We searched for the biaxial strain in the (0001) plane that brought the in-plane stress of GaInP2 (P3m1) to -1.719 GPa, within 0.400 GPa, using PBEsol calculations in SIESTA 5.4.2. Runs were limited to -2.4, -1.2, +1.2 and +2.4 %, and the answer was sought among these settings only.

Starting at +2.4 %, the calculation returned 3.403 GPa. Because more stretching needs more tensile stress, a value that was too high pointed towards +1.2 %. The run at +1.2 % gave 1.780 GPa. A straight line through the last two runs reached the target at about -1.4 %. The nearest available setting was -1.2 %, which gave -1.942 GPa. That result was close enough to -1.719 GPa, so the search stopped after three runs.